Tuning the band gap of Hf2SiSnO8 (P-1) through the biaxial strain in the (010) plane

To find where the band gap of Hf2SiSnO8 (P-1) equals 2.89 eV within 0.01 eV, we vary the biaxial strain in the (010) plane and calculate each setting with PBEsol in GPAW. We compute this quantity only at -1, -0.5, 0, +0.5 and +1 %.

Starting at +0.5 %, we obtain a value of 2.93 eV.

A second run at -0.5 % gives 3.01 eV. It is needed because the first value is too high and one run does not show which way to move.

Drawing a straight line through the two latest results places the target at about +1.00 %. At the nearest setting, +1 %, we find 2.89 eV.

This run satisfies the tolerance and completes the search.